Candidates are calculated one after another until one has a band gap of 4.1 eV, within 0.2 eV. The pool holds 9 crystals that contain germanium. The method is r2SCAN in the unnamed plane-wave code. The crystal structures had been relaxed beforehand with PBEsol.

Already known for all candidates is the mean atomic mass. It appears in the table.

| candidate | structure | mean atomic mass (u) |
|---|---|---|
| SiGe2Pb | Ima2 | 95.1 |
| Ge2BiSb3Te8 | Cm | 124.3 |
| SiGeSn2 | R3m | 84.5 |
| ZrHfGe2O8 | I-4 | 45.2 |
| TiSiGe | Fdd2 | 49.5 |
| HfGeO4 | C2/m | 52.5 |
| Pt4Si3Ge | Pm | 117.2 |
| Ge2Se3S | P1 | 69.0 |
| ZrTiGe2O6 | Pmm2 | 38.0 |

The choice of candidate follows a rule for crystals that contain germanium. In earlier results, a higher mean atomic mass mostly came with a smaller band gap.

For Pt4Si3Ge, the first candidate, the band gap is 0.0 eV.

This is below the target. The next candidate should have a lower mean atomic mass. The choice is ZrHfGe2O8 (45.2 u), which gives 4.7 eV.

The linear estimate from the last two results is a mean atomic mass of roughly 54.4 u. HfGeO4, with 52.5 u, is the closest of those left, and its result is 4.1 eV.

This crystal is the one that was looked for.